### Search over pressure for a given mean nearest-neighbour distance of Pb6TeSe2S3 (P4/mmm)

Which pressure brings the mean nearest-neighbour distance of Pb6TeSe2S3 (P4/mmm) to 2.9657 Å, within 0.0020 Å? Calculations with PBEsol, done in GPAW, settle this. The choice of setting is limited to 0, 0.5, 1 and 2 GPa.

First run at 0 GPa. Result: 2.9981 Å. The value is too high. We know that pressure usually brings the atoms closer together. So we move to 1 GPa. The result is 2.9821 Å. A straight line through the last two runs reaches the target at about 2.02 GPa. The nearest available setting is 2 GPa. It gives 2.9669 Å. This is within the tolerance. The search ends.